Which of 11 crystals of 5 elements has a band gap of 3.34 eV, within 0.10 eV? The band gap is calculated with PBE in GPAW, one candidate at a time. For each candidate, the formation energy is known from earlier calculations:

| candidate | formation energy (eV/atom) |
|---|---|
| ZrSi2GeN4O2 (P1) | -1.3471 |
| BaSrInBiSe6 (F-43m) | -0.7126 |
| Hg3WPb3Sb2O14 (P321) | -1.0920 |
| ScBiSb2Te4Se2 (Pm) | -0.4901 |
| Ba2Mg3ZrHfCo2 (Pm) | 0.1228 |
| LuYIr6BC3 (P-6m2) | -0.0775 |
| LaCeTa2SeS (P4mm) | -0.6902 |
| Zr2Ni2PtRuSi4 (C222) | -0.8125 |
| SrZrHfPbO6 (Pm) | -2.8858 |
| ScInSiGeO7 (P1) | -2.3411 |
| Ba3Zn3P2TeO14 (P321) | -2.1778 |

Earlier results for crystals of 5 elements show that those with a higher formation energy mostly have a smaller band gap. This trend guided the choice of candidates.

1. The search starts with Ba3Zn3P2TeO14, which gives 2.88 eV.
2. Since the value is below the target, ScInSiGeO7 is chosen for its lower formation energy of -2.3411 eV/atom. Its result is 3.18 eV.
3. The target lies above this value, so SrZrHfPbO6, at a lower formation energy of -2.8858 eV/atom, is calculated next: 3.32 eV.

This is the crystal sought. The search took three runs.